**The effective electron mass across crystals that contain gallium and the search for a chosen value**

This section seeks, among 16 crystals that contain gallium, a crystal whose effective electron mass equals 0.04 mₑ to within 0.01 mₑ, with each candidate calculated in turn using PBE+D3 as implemented in CP2K 2026.2. Before these calculations were carried out, the crystal structures had been relaxed with a different method, PBEsol.

The minimum direct gap of each candidate, known from earlier calculations, is listed in the following table.

```
candidate	structure	minimum direct gap (eV)
Al2GaInN4	P4/mmm	2.319
BaLiGaP2	I-4m2	0.435
AlGaSe3	Cm	0.922
AlGa4As5	Imm2	0.626
AlGaIn2S6	R3	1.085
Al3GaIn2N6	Cm	1.719
AlGaIn2S6	P-6m2	0.414
Ga2HgPb2O6	R-3m	1.444
Ga2O3	R-3c	2.938
Ca2Ga2HgO6	R-3m	0.705
Ba2Ga2HgO6	R-3m	0.717
Sr2Ga2HgO6	R-3m	0.678
Al3GaIn3P7	R3m	1.011
AlGaIn2O6	P-6m2	2.170
GaAl3N4	P-43m	3.479
AlGaS3	Cm	1.309
```

Previous results for crystals that contain gallium suggest a common trend: where the minimum direct gap is larger, the effective electron mass is mostly larger as well, and the search draws on this. Starting with AlGaIn2S6 (R3), the calculation gives an effective electron mass of 0.11 mₑ. The result lies above the target, so the next candidate should have a smaller minimum direct gap. This is AlGa4As5, whose minimum direct gap is 0.626 eV, and it yields 0.04 mₑ. It follows that this is the crystal being looked for, found after two runs.